## Search among crystals of space group R3m for a crystal with a prescribed density

The question addressed was which of 11 crystals of space group R3m attains a density of 5.216 g/cm³, within 0.200 g/cm³. The density was calculated successively for single candidates, using PBEsol with VASP 6.6.1.

The following table lists the candidates together with their known mean atomic mass.

```
candidate    mean atomic mass (u)
Al2Cu4Pt                    71.89
ZnCuO2                      40.23
NaLiTa3MnO8                 53.98
HgBiAs                     161.50
Zn4CdSe2S3                  62.81
CaAsCN                      35.25
Al2Ga3Sb5                   87.19
MgCu4SeS4                   48.57
SiSn3                       96.05
Ga4In3As5P2                 75.71
Al2B2Sb2AsP                 53.12
```

The selection is guided by earlier results for crystals of space group R3m, in which a higher mean atomic mass mostly went with a higher density.

For MgCu4SeS4, calculated first, the result was 4.364 g/cm³. The value falls short of the target. Accordingly, Zn4CdSe2S3, whose mean atomic mass is higher at 62.81 u, was calculated next and yielded 4.835 g/cm³. Drawing a straight line through the previous two results pointed to a mean atomic mass of about 74.33 u. Among those left, Ga4In3As5P2 (75.71 u) was closest. Its result was 5.185 g/cm³. The target of 5.216 g/cm³ is thus met within the tolerance, and the search is concluded after three runs.